The aim is to determine at which biaxial strain in the (110) plane the maximum zone-centre phonon frequency without LO shift of LaIrP (I4_1md) reaches 350.87 cm⁻¹, within 1.00 cm⁻¹. This is addressed with calculations at the PBEsol level in the unnamed plane-wave code. Calculations are available only at -2.25, -1.5, -0.75 and 0 %.

At −1.5 %, the starting point, the calculation gives 358.96 cm⁻¹. The value lies above the target, but with only one point the direction in which to proceed is undetermined. A run at −0.75 % gives 351.42 cm⁻¹. The target of 350.87 cm⁻¹ is thus reached at −0.75 %, where the calculation gives 351.42 cm⁻¹.